We look for the shear strain between [100] and [001] at which the mean nearest-neighbour distance of YPO4 (I4_1/amd) reaches 1.6640 Å within 0.0007 Å, and answer this with PET-MAD-S 1.6 calculations in UPET 0.3.1. Only the settings 0, +2.25, +4.5 and +6.75 % are open to calculation.

Our first run uses 0 % and returns 1.6689 Å. A first result above the target at the outermost setting leaves only one direction open. The search therefore turns to +4.5 % and finds 1.6620 Å. The last two runs, joined by a straight line, point to about +3.2 %. At +2.25 %, the nearest available setting, the result is 1.6654 Å. Neither +2.25 % nor +4.5 % gives a result within the tolerance, although the target of 1.6640 Å lies between them and no setting exists in between. The nearest result belongs to +2.25 %, with 1.6654 Å, and a straight line through both results meets the target at approximately +3.2 %.